Question for this entry: which of the 14 crystals that contain phosphorus reaches a mean nearest-neighbour distance of 2.3849 Å (within 0.0400 Å)? Each candidate gets its own SevenNet-0 calculation in SevenNet 0.13.0.

Known beforehand for all candidates: the mean atomic mass, as follows.

```
candidate           mean atomic mass (u)
Al4B4P7N (Cm)                       23.9
Sc2P3H3O9 (P6_3/m)                  19.4
SbPO4 (Cmmm)                        36.1
BaFe2P2 (I4/mmm)                    62.2
Fe4SbP (P4mm)                       62.7
CuPF4 (R-3m)                        28.4
Al2In2As3P (R3m)                    67.4
Ga4InP5 (Imm2)                      54.9
YPO4 (I4_1/amd)                     30.6
NaLaCd4P4 (P2/m)                    73.5
LiLaSnP2 (Pmmm)                     65.3
Nb4As3P (Cm)                        78.4
La2PN (P4/nmm)                      80.7
WP (I4_1md)                        107.4
```

From what I have seen before for crystals that contain phosphorus, the mean atomic mass and the mean nearest-neighbour distance tend to rise together. I pick candidates on that basis.

Starting with YPO4, I get a mean nearest-neighbour distance of 1.6856 Å.

The result is below the target, so I picked Nb4As3P, with a higher mean atomic mass of 78.4 u. Result: 2.5742 Å.

Linear estimate: mean atomic mass about 68.2 u. Nearest remaining: Al2In2As3P, 67.4 u. Result: 2.4919 Å.

A straight line through the last two results puts the target at a mean atomic mass of about 53.1 u. Among those left, Ga4InP5 comes nearest (54.9 u), and it gives 2.3988 Å.

Good enough: this crystal meets the target, and it took four runs.